Candidates are drawn from 12 crystals that contain molybdenum, and for each in turn the Debye temperature is calculated with MACE-MPA-0 in MACE 0.3.16. The aim is a value of 511 K, within 10 K. Earlier calculations give the volume per atom of every candidate, as set out in the following table.

```json
[
  {"candidate": "Nb2Mo2Si5Ge3 (Amm2)", "volume per atom (Å³)": 14.66},
  {"candidate": "CrMo5Si2 (P-4m2)", "volume per atom (Å³)": 14.54},
  {"candidate": "Pd4Mo (I4/m)", "volume per atom (Å³)": 15.29},
  {"candidate": "TaMo2N3 (R32)", "volume per atom (Å³)": 10.27},
  {"candidate": "WMoO6 (P4/mmm)", "volume per atom (Å³)": 14.34},
  {"candidate": "CrMoN2 (P6_3/mmc)", "volume per atom (Å³)": 9.32},
  {"candidate": "W2MoN3 (Amm2)", "volume per atom (Å³)": 9.85},
  {"candidate": "NiMo2 (I4/mcm)", "volume per atom (Å³)": 13.88},
  {"candidate": "CuPtMo6 (Pm-3)", "volume per atom (Å³)": 15.45},
  {"candidate": "ZrVMoN3 (I4mm)", "volume per atom (Å³)": 10.77},
  {"candidate": "V5Mo3 (P4/mmm)", "volume per atom (Å³)": 14.33},
  {"candidate": "VAlMoGe3 (Cm)", "volume per atom (Å³)": 15.11}
]
```

Earlier results for crystals that contain molybdenum show that those with a larger volume per atom mostly have a lower Debye temperature. This guides the choice of candidate.

1. For NiMo2, the first candidate, the Debye temperature comes out at 265 K.
2. With the result below the target, W2MoN3 follows, having a volume per atom of 9.85 Å³, which is smaller. Its result is 601 K.
3. From the last two results, a linear estimate suggests a volume per atom of about 10.93 Å³. The remaining candidate nearest to this is ZrVMoN3 (10.77 Å³), giving 510 K.

With the target of 511 K met within the tolerance, the search ends here, after three runs, with this crystal.